## Which pressure puts the volume per atom of Lu6CdAu (Pm-3) where we want it

To find the pressure that brings the volume per atom of Lu6CdAu (Pm-3) to 24.19 Å³ (within 0.10 Å³), I ran a series of PBE calculations with VASP. The choice is limited to 0, 2, 4 and 6 GPa, so any answer has to be one of those.

The run at 6 GPa is the starting point, and it yields 23.59 Å³. The value so far is too low. Since pressure lowers the volume per atom, the next setting to try is 4 GPa, and that gives 24.23 Å³. That meets the target within the tolerance, and the search ends here. For exactly 24.19 Å³, interpolation between the runs gives about 4.12 GPa.